Net spin moment per atom across crystals that contain vanadium: a search for a target value

The target is a net spin moment per atom of 0.806 μB, with a tolerance of 0.020 μB. We compute candidates from 10 crystals that contain vanadium one after the other, using HSE06 in the unnamed code. The following table gives the density of states near the Fermi level of the candidates, as obtained in earlier calculations.

```
candidate,structure,DOS within 0.2 eV of the Fermi level (states/eV per atom)
VAu3,Cu3Au type,0.353
VSnO2,R-3m,0.107
V2Zn5Al,C222,0.275
VPbO2,R-3m,0.105
HfNbV2N4,P4/mmm,0.292
V2Co4Si3Ge,Amm2,0.168
V2Zn5Pt,C222,0.312
Hf3VN4,Pmmm,0.182
V2CoNi2Si4,P3m1,0.267
VPt,CsCl type,0.772
```

Earlier results indicate that, among crystals that contain vanadium, the net spin moment per atom is mostly larger when the density of states near the Fermi level is higher. We let this guide the search.

The search opens with V2CoNi2Si4. Its net spin moment per atom is 0.271 μB. The result lies below the target. We move to a higher density of states near the Fermi level and choose VAu3 (0.353 states/eV per atom), which yields 0.799 μB. The result lies within the tolerance. We take this crystal as the answer and end the search.